### Selecting one of the crystals of space group P4/mmm that contain hydrogen by its transverse speed of sound

The aim was to find, among 14 crystals of space group P4/mmm that contain hydrogen, a crystal whose transverse speed of sound is 2.217 km/s to within 0.080 km/s. Each candidate was calculated separately using PET-OMAD-S in UPET.

For guidance, the table gives the known mean atomic mass of every candidate.

<table>
<tr><th>candidate</th><th>mean atomic mass (u)</th></tr>
<tr><td>K2HF</td><td>24.55</td></tr>
<tr><td>LuTiH4</td><td>37.81</td></tr>
<tr><td>Na2HF</td><td>16.50</td></tr>
<tr><td>Ca2AsH</td><td>39.02</td></tr>
<tr><td>CsRbH2</td><td>55.10</td></tr>
<tr><td>Zn2AsH</td><td>51.67</td></tr>
<tr><td>RbLiH2</td><td>23.61</td></tr>
<tr><td>Cs2HF</td><td>71.46</td></tr>
<tr><td>LiNiH2</td><td>16.91</td></tr>
<tr><td>K2HCl</td><td>28.66</td></tr>
<tr><td>Mg2AsH</td><td>31.13</td></tr>
<tr><td>TiNbH4</td><td>24.13</td></tr>
<tr><td>LiZnH2</td><td>18.58</td></tr>
<tr><td>RbKH2</td><td>31.65</td></tr>
</table>

Among crystals of space group P4/mmm that contain hydrogen, a higher mean atomic mass has generally gone together with a lower transverse speed of sound in earlier results. The selection here is guided accordingly.

1. The first candidate is LiNiH2, with a calculated transverse speed of sound of 4.484 km/s.
2. Since the result is above the target, I chose a crystal with a higher mean atomic mass, namely Cs2HF (71.46 u), which gave 1.460 km/s.
3. Draw a straight line through the last two points. It reaches the target at a mean atomic mass of roughly 57.80 u. CsRbH2, at 55.10 u, is the closest match left. It gives 1.582 km/s.
4. Too low, so Ca2AsH was next, as its mean atomic mass of 39.02 u is lower. The result was 3.249 km/s.
5. A linear estimate from the last two points places the target near a mean atomic mass of 48.97 u. The closest remaining candidate is Zn2AsH, at 51.67 u, which yielded 2.191 km/s.

That matches the target of 2.217 km/s, so this crystal is the one looked for.